We search 11 calcium-doped crystals that contain oxygen for one with a change in volume per atom of -1.55 %, within 0.10 %. Each candidate is calculated in turn with PBEsol in VASP.

The distance to the site's neighbours of each candidate is known from previous calculations and is given in the table.

| candidate | crystal structure | defect | mean distance to neighbours (Å) |
|---|---|---|---|
| SrTiO3 | I4/mcm | Ca-doped, cell of 40 atoms | 2.7266 |
| LiCoO2 | R-3m | Ca-doped, cell of 28 atoms | 2.2067 |
| Sr2ZrHfO6 | I4/m | Ca-doped, cell of 30 atoms | 2.6688 |
| SrO | rock salt | Ca-doped, cell of 32 atoms | 2.4900 |
| ZnO | wurtzite | Ca-doped, cell of 36 atoms | 2.1879 |
| ScIn3O6 | R3 | Ca-doped, cell of 40 atoms | 2.2978 |
| BaNaSrClO6 | F-43m | Ca-doped, cell of 40 atoms | 2.2303 |
| RbYO2 | R-3m | Ca-doped, cell of 28 atoms | 2.3927 |
| Y2Ge2O7 | C2/m | Ca-doped, cell of 33 atoms | 2.3795 |
| BaO2 | I4/mmm | Ca-doped, cell of 24 atoms | 2.6204 |
| LaNbO4 | C2/c | Ca-doped, cell of 24 atoms | 2.4635 |

The choice is guided by a trend seen in earlier results for calcium-doped crystals that contain oxygen: a larger distance to the site's neighbours mostly means a smaller change in volume per atom.

1. The search begins with Ca-doped ScIn3O6. Its calculated change in volume per atom is 1.55 %.
2. Too high, so we pick a larger distance to the site's neighbours. For Ca-doped BaO2, with 2.6204 Å, we get -1.59 %.

This crystal is the one we were looking for.